The aim is to find the biaxial strain in the (001) plane at which the volume per atom of MgBe3Ge4P8 (C2) reaches 18.547 Å³, to within 0.030 Å³. This is determined from calculations with PET-OMat-S in UPET. The settings open to calculation are limited to -2.25, -1.5, -0.75 and 0 %.

The initial calculation, at -0.75 %, returns 18.732 Å³. At this stage the result is too high. It is known that stretching a crystal usually gives it more volume, so the search moved to -1.5 %, which gave 18.530 Å³. The result is within the tolerance, and no further runs are needed. An interpolation between the runs puts the point of exactly 18.547 Å³ at roughly -1.437 %.